The question is which of 15 crystals that contain selenium has a longitudinal speed of sound of 4.8 km/s, within 0.1 km/s. It is answered by calculating the longitudinal speed of sound of the candidates one by one, with r2SCAN in the unnamed code. The following table lists the mean atomic mass of each candidate, which is already known.

| candidate | structure | mean atomic mass (u) |
|---|---|---|
| Ba2Fe2Se2OF2 | I4/mmm | 66.5 |
| Zn2HgSeS2 | Cm | 79.1 |
| ZnCd3Te2Se2 | P3m1 | 102.0 |
| ZnCd5SeS5 | P31m | 72.2 |
| Cd4TeSe3 | P3m1 | 101.8 |
| NiSe | NiAs type | 68.8 |
| PdSe2 | Pa-3 | 88.1 |
| Pb4SeS3 | Pm-3m | 125.5 |
| GeSe | R3m | 75.8 |
| Zn3CdSeS3 | Amm2 | 60.5 |
| Na2H6SeSO10 | P1 | 16.2 |
| GeSe | rock salt | 75.8 |
| ZnCd3Te2Se2 | Fmm2 | 102.0 |
| HgSe | wurtzite | 139.8 |
| HgSe | zinc blende | 139.8 |

From earlier results it is known that, for crystals that contain selenium, the longitudinal speed of sound is mostly lower when the mean atomic mass is higher. This rule, which is limited to crystals that contain selenium, is followed here.

The search is started with GeSe (R3m). Its longitudinal speed of sound comes out as 3.4 km/s.

This result is too low, so a crystal with a lower mean atomic mass is chosen next: Zn3CdSeS3, whose mean atomic mass is 60.5 u. It gives 4.8 km/s.

Since the result is close enough to the target, 4.8 km/s, this crystal is taken as the answer.